PBEsol calculations in GPAW locate the biaxial strain in the (001) plane that gives Ga (Cmce) a maximum zone-centre phonon frequency without LO shift of 244.9 cm⁻¹, within 0.6 cm⁻¹. The available runs cover -3.6, -2.4, -1.2 and 0 % and no settings in between.

A first calculation at 0 % returns 239.8 cm⁻¹. Because the first run sits at an end of the range and falls short, the search continues on the one remaining side. Setting -2.4 % follows and yields 249.3 cm⁻¹. From the last two runs, a linear estimate gives about -1.3 %. The closest setting is -1.2 %, and it gives 245.0 cm⁻¹. This lies within the tolerance around the target of 244.9 cm⁻¹, so the search stops after three runs.